**Selecting, from crystals that contain arsenic, a crystal of given effective hole mass**

The question considered here is which of 10 crystals that contain arsenic reaches an effective hole mass of 0.76 mₑ to within 0.04 mₑ. Calculations in GPAW with GLLB-SC address it, candidate by candidate. The calculations were performed on crystal structures that had first been relaxed with PBE+D3(BJ).

Previous calculations have established the band gap of each candidate. The table below presents these values.

| candidate | band gap (eV) |
|---|---|
| As4P3Br3 (Cm) | 0.865 |
| SrPbAsBr (Pmm2) | 1.187 |
| SbAsS3 (Pmn2_1) | 1.692 |
| As2S3 (P-1) | 2.652 |
| BiAsS2I2 (Pmc2_1) | 2.451 |
| SrPbAsI (Pmm2) | 1.000 |
| As2Te2S (R3m) | 0.459 |
| BiAsTeSe2 (R3m) | 0.849 |
| HfAsI (P3m1) | 1.970 |
| Zn2AsBr (P2) | 0.999 |

The choice of candidates draws on earlier results for crystals that contain arsenic, which indicate that a larger band gap mostly goes together with a larger effective hole mass. For HfAsI, the first crystal considered, the effective hole mass comes out as 2.65 mₑ. Since the result exceeds the target, the next candidate is chosen with a smaller band gap. This is As2Te2S, with a band gap of 0.459 eV, and its calculation yields 0.05 mₑ. Linear estimation from the two latest results indicates a band gap of about 0.872 eV. Of those remaining, As4P3Br3 (0.865 eV) is the nearest, and it gives 0.79 mₑ. The deviation from the target lies within the tolerance. This crystal is accordingly the one sought, found after three runs.